Exercise: at which thickness of a film with (11-20) faces does the density of states near the Fermi level of Hf3N2 (R-3m) reach 0.44 states/eV per atom, within 0.01 states/eV per atom? We answer this with calculations using r2SCAN in the unnamed code. The allowed settings are 6.4, 8, 9.6 and 11.2 Å. We cannot run a calculation at any other setting.

We start at 8 Å. The result is 0.55 states/eV per atom. The value exceeds the target. A second point is needed to see the trend. At 6.4 Å we get 0.64 states/eV per atom. We moved away from the target. We turn around and try 9.6 Å. The result is 0.44 states/eV per atom. This meets the target of 0.44 states/eV per atom within the tolerance. The search took three runs.